The question was which of 11 crystals of space group Pm-3m had a maximum zone-centre phonon frequency without LO shift of 138 cm⁻¹, within 20 cm⁻¹. The maximum zone-centre phonon frequency without LO shift was calculated with PET-OMat-S in UPET, one candidate at a time.

Earlier calculations had already given the volume per atom for every candidate. These values are collected below.

| candidate | volume per atom (Å³) |
|---|---|
| Mg3ZnS4 | 17.6 |
| GaCd3N | 20.2 |
| Mn3AlC | 11.0 |
| Ca3BiAs | 33.8 |
| Sc4CN3 | 11.8 |
| Mg3ZnTe4 | 26.1 |
| MgIr3N | 13.8 |
| Mg3ZnSe4 | 20.6 |
| Fe3HgC | 11.8 |
| Zn4TeSe3 | 20.8 |
| CdSn3S4 | 24.0 |

Earlier results for crystals of space group Pm-3m had shown that those with a larger volume per atom mostly had a lower maximum zone-centre phonon frequency without LO shift, and this guided the choice. A first calculation, for Mg3ZnS4, gave a maximum zone-centre phonon frequency without LO shift of 301 cm⁻¹. Since the result was too high, the search moved to CdSn3S4, a crystal with a larger volume per atom of 24.0 Å³. Its value was 136 cm⁻¹. This crystal matched the target, and the search was complete after two runs.